### Biaxial strain in the (001) plane as a route to a target minimum direct gap in YSc2In2N5 (Imm2)

At which biaxial strain in the (001) plane does the minimum direct gap of YSc2In2N5 (Imm2) reach 1.14 eV, within 0.01 eV? Calculations with PBEsol in the unnamed code answer this. Runs could be performed at -0.8, 0, +0.8 and +1.6 % and at no other settings.

To begin with, a run at 0 % gives 1.23 eV. A second run at +0.8 % is needed, because the value is too high and one run does not reveal which way to move. It gives 1.33 eV.

Drawing a straight line through the last two results puts the target near -0.72 %, so the next run is at -0.8 %, the closest setting available. It gives 1.14 eV. That result is within the tolerance, and no further runs were needed.